# Step by step: matching a target Young's modulus among crystals of space group Amm2 that contain carbon

The task is to pick, from 11 crystals of space group Amm2 that contain carbon, a crystal whose Young's modulus is 154.22 GPa, give or take 9.00 GPa. Each candidate is calculated in turn with SevenNet-l3i5, using SevenNet.

Before we begin, it helps to look at the mean nearest-neighbour distance of each candidate. The values come from earlier calculations and are shown below.

```
candidate  mean nearest-neighbour distance (Å)
TaNb2C3                                  2.278
CsB3C5                                   1.669
Nb7WCN5                                  2.180
KB3C5                                    1.639
LaDyNi2C4                                1.852
Ge7C                                     2.245
RbB3C5                                   1.653
Ta2MoCN2                                 2.060
Ta7WCN5                                  2.166
Nb2WCN2                                  2.206
Si3SnC4                                  1.929
```

Let us use what is already known about crystals of space group Amm2 that contain carbon. For these crystals, earlier results show that a larger mean nearest-neighbour distance mostly comes with a higher Young's modulus, and this helps us decide which candidate to try. To begin, we calculate Ta2MoCN2 and obtain a Young's modulus of 205.34 GPa. To bring the value down, a crystal with a smaller mean nearest-neighbour distance is needed. Si3SnC4, with a mean nearest-neighbour distance of 1.929 Å, gives 282.91 GPa. The result for Si3SnC4 moved away from the target, against the rule of thumb. So the mean nearest-neighbour distance is not all that matters here. We continue the search. Since the value exceeds the target, the next candidate should have a smaller mean nearest-neighbour distance. The calculation for KB3C5, whose mean nearest-neighbour distance is 1.639 Å, gives 89.42 GPa. The last two results define a straight line, and that line meets the target at a mean nearest-neighbour distance of about 1.736 Å. Of the remaining candidates, CsB3C5, with 1.669 Å, is the best match. It gives 93.45 GPa. Too low. So the next pick has a larger mean nearest-neighbour distance. LaDyNi2C4, with 1.852 Å, gives 155.66 GPa. This lies close enough to 154.22 GPa, so the search ends with this crystal after five runs.